Screening crystals of three elements for a target density

This page tracks a search through 13 crystals of three elements for a density of 6.177 g/cm³ within 0.300 g/cm³, with each candidate calculated separately in MACE at the MACE-MPA-0 level. The mean atomic mass is already known for every candidate and is listed below.

```
candidate  structure  mean atomic mass (u)
MgTi2O5         Pmmn                 25.00
CrBiO3           R3c                 61.79
LaBiO4          C2/c                 68.65
Sr5Sb3O12        P-1                 49.77
Co2AgAu        P-6m2                105.68
ScAl3N4         P3m1                 22.74
FeCo6Pt       P4/mmm                 75.57
SrNbO3          Cmcm                 45.70
In3SbAs2          Cm                102.68
CrCu2O4         Imma                 34.73
SrSnO3          Cmcm                 50.87
Al2InP3         Pmm2                 43.62
TiCu2W        P4/mmm                 89.70
```

Among crystals of three elements, a higher mean atomic mass has mostly gone together with a higher density in earlier results. We use this to choose the next candidate.

Starting with CrBiO3, the density is 8.138 g/cm³. Because the result is too high, we choose Al2InP3 next, whose mean atomic mass of 43.62 u is lower. Its value is 3.213 g/cm³. Drawing a straight line through the two latest results suggests a mean atomic mass of roughly 54.56 u. The closest remaining crystal is SrSnO3, at 50.87 u, which yields 6.142 g/cm³. This is the crystal we were looking for, so the search ends here, after three runs.